The task was to find the biaxial strain in the (0001) plane that brought the mean nearest-neighbour distance of Ru2B3 (P6_3/mmc) to 2.058 Å, within 0.001 Å. Calculations were done with r2SCAN in the unnamed code. The available runs covered -1, -0.5, 0, +0.5 and +1 % and no other settings.

The first run, at 0 %, gave 2.051 Å. The result so far was too low. It is known that stretching a crystal usually moves its atoms apart, so +1 % was chosen next and gave 2.058 Å. It was within the tolerance, so the search stopped there.